# Finding the pressure at which Zn2GeSnO6 (R3) reaches a wanted density

For Zn2GeSnO6 (R3), we ask which pressure gives a density of 6.70 g/cm³, with a tolerance of 0.03 g/cm³, and answer it with PET-MAD-S 1.6 runs in UPET. Runs can be performed at 0, 4, 8, 12 and 16 GPa, but not at any intermediate setting.

A first run at 0 GPa gives 6.54 g/cm³. So far the value is too low. We know that pressure raises the density, so the search continues with 8 GPa and obtains 6.83 g/cm³.

By a linear estimate the target lies near 4.4 GPa. The nearest setting we can use is 4 GPa, which gives 6.69 g/cm³. This matches the target of 6.70 g/cm³ within the tolerance, so the search ends.